The task: find the pressure at which Li2LaIn (Heusler) has a mean nearest-neighbour distance of 3.00 Å, give or take 0.01 Å. Calculations with PBEsol, run in VASP, will answer it. For this question, the allowed settings are 0, 0.5, 1 and 2 GPa. A run at any other setting is not possible.

Starting at 0 GPa, the result is 3.04 Å. So far the value is too high. Since pressure usually brings the atoms closer together, the next setting should lie on the side this points to, so we try 0.5 GPa. It gives 3.03 Å. A straight line through the last two runs reaches the target at about 2.00 GPa. The nearest available setting is 2 GPa, which gives 3.00 Å. Here the result matches the target of 3.00 Å within the tolerance, and the search ends.

The table below lists every run described above, in the order in which it was made.

```
pressure (GPa)  mean nearest-neighbour distance (Å)
0                                              3.04
0.5                                            3.03
2                                              3.00
```